Here the search runs over 12 films that contain lead: the aim is an ionisation energy of 4.903 eV, within 0.070 eV, and each candidate is calculated on its own with PBEsol in VASP.

Here are the candidates alongside their band gap, as found in earlier calculations.

<table>
<tr><th>candidate</th><th>crystal structure</th><th>film</th><th>band gap (eV)</th></tr>
<tr><td>Pb5Se3S2(100)</td><td>I4/mmm</td><td>8.5 Å</td><td>1.02</td></tr>
<tr><td>WPbS4(001)</td><td>I4_1/a</td><td>11.6 Å</td><td>0.88</td></tr>
<tr><td>SnPb2Te2Se(10-10)</td><td>P-3m1</td><td>7.7 Å</td><td>0.55</td></tr>
<tr><td>CaPbS2(11-20)</td><td>R-3m</td><td>8.1 Å</td><td>1.85</td></tr>
<tr><td>PbF2(111)</td><td>fluorite</td><td>3.4 Å</td><td>3.53</td></tr>
<tr><td>SrHf2PbO6(100)</td><td>I-42m</td><td>5.7 Å</td><td>3.73</td></tr>
<tr><td>Pb4TeSe2S(100)</td><td>I4/mmm</td><td>9.2 Å</td><td>0.34</td></tr>
<tr><td>MgPbSeS(11-20)</td><td>R3m</td><td>6.0 Å</td><td>0.89</td></tr>
<tr><td>CaPbTe2(11-20)</td><td>R-3m</td><td>6.8 Å</td><td>0.43</td></tr>
<tr><td>BaSn2PbS4(010)</td><td>–</td><td>12 Å, Pb at the surface</td><td>1.71</td></tr>
<tr><td>CdPb3S4(11-20)</td><td>R-3m</td><td>8.2 Å</td><td>1.46</td></tr>
<tr><td>ZrTiPb2O6(010)</td><td>Amm2</td><td>16.0 Å</td><td>2.37</td></tr>
</table>

Looking at earlier results for films that contain lead, a larger band gap generally comes with a higher ionisation energy. This trend, limited to films that contain lead, shapes the search.

We start with Pb4TeSe2S(100), which gives 4.210 eV.

Too low, so we turn to a larger band gap, choosing CdPb3S4(11-20) (1.46 eV), which gives 4.847 eV.

With that result, the search has found its crystal, after two runs.